### Screening crystals that contain cadmium for a crystal with a given formation energy

Which of 9 crystals that contain cadmium has a formation energy of -0.368 eV/atom, within 0.040 eV/atom? We answer this by calculating candidates one by one with PBEsol in VASP 6.6.1.

The mean atomic mass of each candidate is already known and is listed below.

| candidate | structure | mean atomic mass (u) |
|---|---|---|
| ScCdCuO3 | P3m1 | 45 |
| CdSnTeSe | P4mm | 109 |
| Zn3Cd5Te2Se2S4 | Cm | 81 |
| Cd5HgSe3S3 | Cm | 91 |
| Zn5CdTe6 | Cm | 100 |
| CdHBrO | P6_3mc | 52 |
| ZnCd2HgTe4 | Pm | 125 |
| CdAuSn | P6_3/mmc | 143 |
| CaZn5CdCo5 | P3m1 | 65 |

Since earlier results for crystals that contain cadmium show that a higher mean atomic mass mostly goes with a higher formation energy, this trend serves as a guide in the search.

The search opens with ScCdCuO3, whose formation energy is -1.760 eV/atom.

Since the result is too low, we move to ZnCd2HgTe4, whose mean atomic mass of 125 u is higher. Its result is -0.306 eV/atom.

Since the result is too high, we move to CdSnTeSe, whose mean atomic mass of 109 u is lower. Its result is -0.353 eV/atom.

This crystal is the one we were looking for, found after three runs.